CdSe (wurtzite): finding the share of Se replaced by S that gives a chosen lattice parameter a

We want to find the share of Se replaced by S at which CdSe (wurtzite) has a lattice parameter a of 4.126 Å, allowing a tolerance of 0.009 Å. The calculations use PBEsol in VASP 6.6.1. The calculations are restricted to the following settings: 0, 25, 50, 75 and 100 %.

A first calculation at 50 % gives a value of 4.219 Å. Because the value lies above the target and the direction is not yet known, we add a run at 0 %. It yields 4.310 Å. That moved away from the target. We therefore go to the other side, to 75 %, and obtain 4.175 Å. Since the result is closer but still short of the target, we continue to 100 %, which yields 4.131 Å. The result is close enough to the target of 4.126 Å, and the search stops after four runs.